Screening crystals that contain antimony by maximum zone-centre phonon frequency without LO shift

Which of the 13 crystals that contain antimony has a maximum zone-centre phonon frequency without LO shift of 174 cm⁻¹, within 7 cm⁻¹, is found by calculating candidates in turn with PET-OMat-S+D3(BJ) in UPET. The table gives the volume per atom of the candidates, taken from earlier calculations.

| candidate | structure | volume per atom (Å³) |
|---|---|---|
| Ag2BiSbS4 | C2/m | 21.01 |
| AlGaInSb3 | Cm | 30.91 |
| Sb4Te4SeS | Pm | 29.44 |
| Na3SbS3 | R3c | 21.71 |
| Sb3AsTe4Se2 | R3m | 28.95 |
| AlGa2Sb2As | Imm2 | 26.78 |
| Bi4Sb2Te9 | C2/m | 33.35 |
| GaAlSb2 | Cm | 28.99 |
| Sb4Te5Se | P2/m | 30.86 |
| Al2InSbP2 | Imm2 | 24.33 |
| Sb4Te2SeS3 | Pm | 26.95 |
| BiSb3Se6 | R3m | 26.90 |
| Sb6Te8S | C2/m | 30.83 |

Among crystals that contain antimony, a larger volume per atom has mostly gone with a lower maximum zone-centre phonon frequency without LO shift in earlier results. The search uses this as a guide. We start with AlGa2Sb2As. The result is 342 cm⁻¹. Too high. Next is a crystal with a larger volume per atom, namely Bi4Sb2Te9 (33.35 Å³), which gives 152 cm⁻¹. The value is below the target. The next candidate, Sb4Te5Se, has a smaller volume per atom of 30.86 Å³ and yields 172 cm⁻¹. The tolerance is met, and the search ends with this crystal.